We look for the strain along [100] under uniaxial stress that brings the transverse strain of Li2ZnSnS4 (I-42m) to 0.42 %, to within 0.06 %, calculating with PBE in ABINIT. Calculations were possible only at -1.5, -0.75, +0.75 and +1.5 %.

The search begins at -0.75 %, with a result of 0.30 %.

The value so far is too low. Since a crystal that is stretched in one direction usually shrinks across it, the next setting should lie on the side that corrects this, so we try -1.5 %, which gives 0.62 %. The search ends without a match. The target of 0.42 % falls between the results for the neighbouring settings -1.5 % and -0.75 %, but both miss it by more than the tolerance. Of the two, -0.75 % comes closest with 0.30 %, and a straight line between them meets the target at about -1.03 %.